Among 9 crystals that contain aluminium, a crystal with an estimated Vickers hardness of 4.28 GPa within 0.20 GPa is sought. The estimated Vickers hardness is obtained for one candidate after another from PBEsol calculations in ABINIT. The candidates and their bulk modulus, as obtained in earlier calculations, are listed in the table below.

\begin{tabular}{lrr}
\hline
candidate & structure & bulk modulus (GPa) \\
\hline
Al3InSb3As & R3m & 55 \\
Al3BP4 & P-43m & 100 \\
Al4AsP3 & R3m & 83 \\
Al4Sb3As & P-43m & 57 \\
AlGaSbAs & Pmm2 & 60 \\
AlSb & zinc blende & 54 \\
AlP & zinc blende & 87 \\
Al3AsP2 & P3m1 & 82 \\
AlB3P4 & P-43m & 136 \\
\hline
\end{tabular}

For crystals that contain aluminium, earlier results indicate that the estimated Vickers hardness is mostly higher where the bulk modulus is higher. This trend is used to select the next candidate.

A first calculation, for Al4Sb3As, gives 4.69 GPa.

Since the result exceeds the target, the next candidate should have a lower bulk modulus. This is AlSb (54 GPa), which gives 4.39 GPa.

This is the crystal that was sought, and the search ends.